# Search for a prescribed maximum zone-centre phonon frequency without LO shift among crystals of two elements

This search identifies, among 10 crystals of two elements, a crystal whose maximum zone-centre phonon frequency without LO shift equals 128.97 cm⁻¹ within 10.00 cm⁻¹, calculating one candidate at a time (WC, SIESTA). Known values of mean atomic mass for all candidates are given below.

| candidate | structure | mean atomic mass (u) |
|---|---|---|
| SnSe | rock salt | 98.84 |
| NbMo4 | Fmmm | 95.34 |
| GaIn3 | Cmmm | 103.55 |
| Fe3Au | Cu3Au type | 91.13 |
| AlRu | CsCl type | 64.03 |
| AlSb | zinc blende | 74.37 |
| Ta2S5 | I4/mmm | 74.60 |
| TiSi | Cmmm | 37.98 |
| Zn2Pb | antifluorite | 112.65 |
| SnTe | rock salt | 123.16 |

Among crystals of two elements, a higher mean atomic mass has mostly gone with a lower maximum zone-centre phonon frequency without LO shift in earlier results, and this guides the search.

The calculation begins with Ta2S5 and yields 540.85 cm⁻¹. This is too high, so a crystal with a higher mean atomic mass follows: Zn2Pb (112.65 u), giving 129.11 cm⁻¹. This is the crystal sought, found after two runs.